The aim was to find the biaxial strain in the (001) plane that brings the maximum zone-centre phonon frequency without LO shift of LaH2 (fluorite) to 959.8 cm⁻¹, within 1.0 cm⁻¹. I calculated it with PBEsol in VASP 6.6.1. The answer has to come from runs at -1, -0.5, 0, +0.5 and +1 %, as I cannot run at any other setting.

I started at 0 %, which gives 962.8 cm⁻¹. Since the result is too high and one run cannot show the direction, I ran a second calculation at -1 %. The result is 976.2 cm⁻¹. The step took the result away from the target, so I tried +0.5 % instead, which gives 959.2 cm⁻¹. I accepted this value, since it lies within the tolerance, and made no further runs. Between the runs, an interpolation puts exactly 959.8 cm⁻¹ at about +0.417 %.